## Searching crystals of four elements for a given maximum zone-centre phonon frequency without LO shift

Problem: from 16 crystals of four elements, find a crystal with a maximum zone-centre phonon frequency without LO shift of 836.0 cm⁻¹ (tolerance 40.0 cm⁻¹). The maximum zone-centre phonon frequency without LO shift is computed with SevenNet-l3i5 in SevenNet for one candidate at a time. The mean atomic mass of each candidate is already known and listed below.

```
candidate    structure  mean atomic mass (u)
Ti2VMo2N5          R3m                  40.9
KLaNb2Se6       P4/mmm                  83.8
MgH2SO5           C2/c                  15.4
ZnPbTeSe          P3m1                 119.8
AlInCu2O4         C2/m                  41.6
Ti3CoPd2Ge3       Amm2                  70.4
Hf2Cr3CN4         R-3m                  58.1
MgScHC          P4/mmm                  20.6
KLaHf2Se6       P4/mmm                 100.9
CaRu2PbO6        I-42m                  54.5
MnFe2PdB2         Cmm2                  49.1
MgZn2Cd3O6          Cm                  49.0
Al3NiRhRu         P4mm                  57.3
KLaTa2O6        P4/mmm                  63.6
Al2GaB3N6         P3m1                  20.0
TaCrCN             R3m                  64.7
```

For crystals of four elements, earlier results suggest that a higher mean atomic mass usually comes with a lower maximum zone-centre phonon frequency without LO shift, so the choice follows that trend. The search begins with ZnPbTeSe, and the result is 176.5 cm⁻¹. Since the value falls short of the target, we turn to a crystal with a lower mean atomic mass, KLaHf2Se6 (100.9 u). Its result is 266.6 cm⁻¹. The result is below the target. The next candidate should have a lower mean atomic mass, and Ti3CoPd2Ge3 (mean atomic mass 70.4 u) gives 268.0 cm⁻¹. This is too low, so a crystal with a lower mean atomic mass is taken next: MgZn2Cd3O6, with 49.0 u. It gives 518.2 cm⁻¹. The last two points, taken on a straight line, give about 21.8 u as the mean atomic mass for the target. The nearest remaining crystal is MgScHC, at 20.6 u, and it yields 862.3 cm⁻¹. This crystal is the one sought, and the search ends.